At which biaxial strain in the (0001) plane does the volume per atom of Cd2TeSe (P3m1) come to 32.04 Å³, within 0.10 Å³? Calculations with PBE, run in GPAW 26.7.0, are used to settle this. No runs can be made between the listed settings, which are -3, -1.5, 0, +1.5 and +3 %.

A first calculation at +1.5 % yields 33.28 Å³.

The value obtained so far is too high. Because stretching a crystal usually gives it more volume, the search moves to 0 %, which gives 32.68 Å³.

Drawing a straight line through the two most recent results puts the target near -1.6 %, so the next run uses the closest available setting, -1.5 %, and obtains 32.07 Å³.

This result lies within the tolerance around the target of 32.04 Å³, so the search stops here after three runs.